## A search through films that contain tin for a given surface energy

This search covers 9 films that contain tin. The goal is a surface energy of 0.16 J/m², within 0.03 J/m². Candidates are calculated one at a time with PBE in GPAW.

Earlier calculations give the mean nearest-neighbour distance of every candidate. These values are listed below.

```
candidate       crystal structure    film  mean nearest-neighbour distance (Å)
GeSnN2(010)                  Ima2   7.8 Å                                 1.93
SiSnC2(11-20)              P6_3mc   6.7 Å                                 1.91
Cd2SnO4(010)                 Pbam  10.1 Å                                 2.12
MgSn2O3(010)               P2_1/m   6.0 Å                                 2.07
MnGeSn(100)                P4/nmm   4.3 Å                                 2.65
SrSnO3(001)                  Pnma  11.6 Å                                 2.14
SnPbTe2(11-20)               R-3m   4.6 Å                                 2.99
SnSe2(11-20)               P6_222  10.0 Å                                 2.55
Ge4SnTe4S(010)                 Cm   6.3 Å                                 2.65
```

Earlier data on films that contain tin help here. In these, the surface energy is mostly lower where the mean nearest-neighbour distance is larger. This tells us which candidate to try.

The first calculation is for SrSnO3(001). It gives 1.09 J/m². The last result is too high. We therefore try SnPbTe2(11-20), whose mean nearest-neighbour distance of 2.99 Å is larger. This gives 0.16 J/m². This is the crystal we were looking for. The search stops here.